The search concerns ZnS (zinc blende) and asks which biaxial strain in the plane normal to [111] brings its shortest interatomic distance to 2.324 Å, within 0.002 Å. The answer is obtained from r2SCAN calculations in the unnamed plane-wave code. Calculations are available only at -2.5, -2.08, -1.67, -1.25, -0.83 and 0 %.

The first run, at 0 %, gives 2.334 Å. Because stretching a crystal usually moves its atoms apart, a value that is too high points to -1.67 % as the next setting. This run gives 2.313 Å. On a linear estimate from the last two points, the target would be met at about -0.80 %. A run at -0.83 %, the nearest setting available, gives 2.323 Å. With this result inside the tolerance, the search is complete after three runs.